# Choosing the biaxial strain in the (110) plane that gives CsAu (CsCl type) a wanted phonon-limited electron mobility at 300 K in the strained plane

The task is to find the biaxial strain in the (110) plane that gives CsAu (CsCl type) a phonon-limited electron mobility at 300 K in the strained plane of 155.4 cm²/(V s). The result may differ from the target by 3.0 cm²/(V s). Each run uses PBEsol in Quantum ESPRESSO 7.5. For the mobility, the bands were fitted to HSE06 in VASP, and the electron–phonon couplings come from a GGA in Quantum ESPRESSO. The available settings are limited to -2.4, -1.2, 0, +1.2 and +2.4 %.

At 0 %, the first run gives 163.0 cm²/(V s). The result is above the target. A single run gives no direction. So a second run follows at −1.2 %, and it gives 190.6 cm²/(V s). The direction was wrong. The next run goes the other way, to +1.2 %. It gives 156.2 cm²/(V s). That meets the target of 155.4 cm²/(V s). No further runs are needed.